The aim is to find, among 8 crystals that contain rubidium, a crystal whose density of states at the Fermi level is 0.301 states/eV per atom to within 0.030 states/eV per atom. Candidates are calculated one after another using PBE in the unnamed code.

Previous calculations give the following volumes per atom for the candidates.

| candidate | structure | volume per atom (Å³) |
|---|---|---|
| Rb2TaCl6 | Fm-3m | 30.465 |
| RbYCr2O6 | P4/mmm | 11.270 |
| RbKFe4As4 | Cmmm | 20.402 |
| Rb2MoCl6 | Fm-3m | 30.062 |
| CsRbFe4As4 | Cmmm | 21.525 |
| RbYMo2O6 | P4/mmm | 12.589 |
| RbYV2O6 | P4/mmm | 11.440 |
| RbBaFe4As4 | Cmmm | 20.119 |

The selection is guided by a trend seen in earlier results for crystals that contain rubidium: those with a larger volume per atom tend to have a higher density of states at the Fermi level.

The search starts with RbBaFe4As4, and the result is 0.890 states/eV per atom. The result is too high, so a crystal with a smaller volume per atom is taken next: RbYCr2O6, with a volume per atom of 11.270 Å³. It gives 0.321 states/eV per atom. This candidate satisfies the target within the tolerance, which completes the search after two runs.